Biaxial strain in the (110) plane as a handle on the mean nearest-neighbour distance of Zr2SiGeO8 (I-4)

Here's a search for the biaxial strain in the (110) plane at which Zr2SiGeO8 (I-4) has a mean nearest-neighbour distance of 1.793 Å (tolerance 0.001 Å). All runs are PBEsol, done in SIESTA. Runs are limited to -1.5, 0, +1.5 and +3 %, and no other settings are available.

First run: 0 %, giving 1.801 Å.

The current value is too high, and stretching a crystal usually moves its atoms apart. That makes -1.5 % the sensible next step. It gave 1.794 Å. Good enough, as it's inside the tolerance, and the search ends there.